## Finding the share of Pb replaced by Sn for a target volume per atom in CsPbF3 (cubic perovskite)

At which share of Pb replaced by Sn does the volume per atom of CsPbF3 (cubic perovskite) come to 23.5 Å³, within 0.1 Å³? This is answered with calculations in SevenNet, using SevenNet-0. We can run calculations at the following settings only: 0, 25, 75 and 100 %.

At 25 %, the first run gives 23.2 Å³. The value so far is too low. The direction of change is not yet known. A run at 75 % is made to find it. It gives 22.5 Å³. By a linear estimate, the target lies at about 4 %. We take the nearest available setting, 0 %. The result is 23.5 Å³. The result falls inside the tolerance. The search is complete.